Adjustment of the density of Hf2Ti2CrC5 (R-3m) by variation of the biaxial strain in the (0001) plane

It is to be determined at which biaxial strain in the (0001) plane a density of 9.12 g/cm³ ± 0.03 g/cm³ is obtained for Hf2Ti2CrC5 (R-3m). PBEsol calculations are run in VASP for this. Runs can be performed at the following settings only: -2, -1, 0, +1 and +2 %.

The search is started at 0 %, where 8.98 g/cm³ results.

It is known that stretching a crystal usually lowers its density. With the current value too low, the search was therefore moved to -1 %, which gave 9.11 g/cm³.

This result is accepted, as it falls within the tolerance of the target. The search required two runs.